### Finding the biaxial strain in the (001) plane that gives Na3LiNb4O12 (C2) its target density

We want the biaxial strain in the (001) plane at which the density of Na3LiNb4O12 (C2) comes to 3.887 g/cm³, give or take 0.010 g/cm³. Calculations with r2SCAN in the unnamed plane-wave code should tell us. We can run the calculations at -1.5, -0.75, 0, +0.75 and +1.5 % and at no other settings.

First up is 0 %, giving 3.938 g/cm³.

So far the result is too high. We know that stretching a crystal usually lowers its density, so that points to +0.75 % as the next setting. It gives 3.888 g/cm³.

Done. At +0.75 % the result is 3.888 g/cm³, close enough to 3.887 g/cm³, and it took two runs.